### Determination of the biaxial strain in the (001) plane at which AlGaO3 (Cm) attains a target minimum direct gap

It was to be determined at which biaxial strain in the (001) plane the minimum direct gap of AlGaO3 (Cm) comes to 2.897 eV within 0.020 eV. Calculations were performed with Quantum ESPRESSO 7.5 at the PBE level. No runs can be carried out except at -1.6, -0.8, 0, +0.8 and +1.6 %.

The first run, at 0 %, gave 3.145 eV. The first value lies above the target. To establish which way to proceed, a second run was carried out at +1.6 %. The result was 2.899 eV. The target of 2.897 eV is thus met within the tolerance, and the search is ended after two runs.